A crystal with a target minimum direct gap among crystals of three elements

The question is which of 12 crystals of three elements has a minimum direct gap of 3.59 eV, within 0.10 eV. I calculated the minimum direct gap one candidate at a time with PBE in Quantum ESPRESSO 7.5. The crystal structures come from a prior PBEsol relaxation. These are the candidates and their mean atomic mass, which I already had.

```
candidate  structure  mean atomic mass (u)
SrNb2O6       P4/mmm                 41.05
LaGaO3        I4/mcm                 51.33
Pb5Te4Se      I4/mmm                162.54
W3MoO12         Amm2                 52.47
NaMnAs        P4/nmm                 50.95
Li8GeO6       P6_3cm                 14.94
Si3SnO8         Immm                 27.58
SiGeO4         F-43m                 27.45
AlAgO2      P6_3/mmc                 41.71
AgNbO3          Cmcm                 49.75
NaAgCl2         R-3m                 50.44
AlCuS2         I-42d                 38.66
```

I chose the next candidate using a trend from earlier results: for crystals of three elements, a higher mean atomic mass mostly means a smaller minimum direct gap.

I started with W3MoO12, which gives 0.43 eV.

To bring the value up, Li8GeO6 is chosen for its lower mean atomic mass (14.94 u). Result: 3.73 eV.

Linearly, the last two results point to a mean atomic mass of about 16.53 u. The nearest remaining crystal is SiGeO4 with 27.45 u. It comes out at 4.31 eV.

That result for SiGeO4 goes against the trend, so the mean atomic mass alone doesn't decide it. I continued from this point. Since the value is too high, the next choice is AgNbO3, whose mean atomic mass is higher at 49.75 u. The result is 0.94 eV.

Fitting a straight line to the last two results, the target should be at a mean atomic mass of roughly 32.21 u. The closest remaining candidate is Si3SnO8 (27.58 u), which gives 3.58 eV.

That matches 3.59 eV, so this is the crystal I was after, found in five runs.